## Finding the biaxial strain in the (100) plane that gives TiVO4 (Cmmm) the wanted volume per atom

The task is to find out at which biaxial strain in the (100) plane the volume per atom of TiVO4 (Cmmm) equals 10.768 Å³, within 0.020 Å³, using calculations with PET-OMat-S in UPET 0.3.1. One practical point before we go on: calculations can be done only at -0.75, 0, +0.75 and +1.5 %.

The calculation at 0 % comes first and gives 10.515 Å³. So far the value is too low. Here some physics helps: stretching a crystal usually gives it more volume. Following that, we try +1.5 % and get 10.764 Å³. We have hit the target of 10.768 Å³ closely enough, so no more runs are needed. In total the search took two runs.